The median optical transition energy of crystals of four elements: finding a suitable crystal

Our task is to find, among 9 crystals of four elements, a crystal whose median optical transition energy equals 5.7 eV within 0.2 eV. Calculations with mTASK in VASP are carried out for one candidate at a time. The geometries were not optimized anew: they had been relaxed beforehand with r2SCAN.

The table below lists the minimum direct gap of the candidates, as obtained in earlier calculations.

\begin{tabular}{lrr}
\hline
candidate & structure & minimum direct gap (eV) \\
\hline
Ga2TeSeS & Cc & 3.174 \\
Sc2In2P3F3 & C2 & 1.605 \\
CaMg2PN & P4/mmm & 1.718 \\
SrCaSn2O6 & P4/mmm & 3.151 \\
Sc2In2Sb3F3 & C2 & 0.401 \\
SrCaZr2O6 & P4/mmm & 4.962 \\
CaMg2AsN & P4/mmm & 1.442 \\
CaMg2BiN & P4/mmm & 0.872 \\
CaMg2SbN & P4/mmm & 1.250 \\
\hline
\end{tabular}

Among crystals of four elements, a larger minimum direct gap has mostly gone together with a higher median optical transition energy in earlier results. We use this tendency to choose among the candidates. Starting with CaMg2SbN, we obtain 4.9 eV. Since the value is too low, the next candidate should have a larger minimum direct gap. We choose CaMg2PN (1.718 eV), which gives 5.8 eV. This crystal is therefore the one sought, and the search ends here.